At what pressure does the lattice parameter a of Si4Ge3Sn4C5 (P3m1) reach 3.3692 Å, to within 0.0030 Å? We answer this with LDA calculations in CP2K. Since calculations could be done at 0, 1.5, 3 and 6 GPa only, the question must be answered among these values.

A first calculation at 0 GPa yields 3.3856 Å. The value so far is too high. Since pressure usually shortens the lattice parameters, the next setting to try is 3 GPa, which gives 3.3546 Å. A linear estimate based on the last two results gives about 1.6 GPa. The closest setting available is 1.5 GPa, and there the result is 3.3693 Å. That is close enough to 3.3692 Å, and the search stops after three runs.